# Tuning the width of the top valence band of MgTe (wurtzite) by biaxial strain in the plane normal to [001]

Calculations with PBEsol in the unnamed code are used to find the biaxial strain in the plane normal to [001] at which the width of the top valence band of MgTe (wurtzite) comes to 1.42 eV, to within 0.01 eV. Calculations are available only at -1.8, -1.2, -0.6 and 0 %.

The search begins at 0 %, where the result is 1.40 eV.

A value that is too low at the very edge of the range leaves only one direction open. Accordingly, −0.6 % is tried next, with a result of 1.43 eV.

This is within the tolerance of the target, and the search ends here.

By interpolation between the runs, the exact target of 1.42 eV would correspond to about −0.400 %.